The target is a minimum direct gap of 3.042 eV, with a tolerance of 0.300 eV. There are 10 crystals of two elements to choose from. We calculate them one at a time, with r2SCAN in Quantum ESPRESSO. Keep in mind how the structures were prepared. They were relaxed earlier with PBE.

Here are the candidates with their mean atomic mass. These values are known in advance.

```
candidate          mean atomic mass (u)
WO3 (P4/nmm)                       58.0
CsH (CsCl type)                    67.0
NaF (rock salt)                    21.0
SiC (zinc blende)                  20.0
KI (NiAs type)                     83.0
SrC2 (I4/mmm)                      37.2
SiO2 (P6_222)                      20.0
FeSi (P2_13)                       42.0
AlN (NiAs type)                    20.5
MgF2 (rutile)                      20.8
```

For crystals of two elements, a higher mean atomic mass mostly goes with a smaller minimum direct gap. Earlier results show this. It helps us pick the next candidate.

Let us begin with NaF. Its minimum direct gap is 6.968 eV. The result is above what we want. We turn to WO3, which has a higher mean atomic mass of 58.0 u. Its calculation gives 0.569 eV. A linear estimate from the last two results places the target near a mean atomic mass of 43.7 u. The closest remaining candidate is FeSi, at 42.0 u, giving 0.249 eV. The result for FeSi moved away from the target. This goes against the rule of thumb. So the mean atomic mass is not all that counts. We continue the search. Since the value lies below the target, the search moves to a lower mean atomic mass and takes SrC2 (37.2 u), which yields 2.839 eV. That is a match. The crystal meets the target of 3.042 eV, and the search ends after four runs.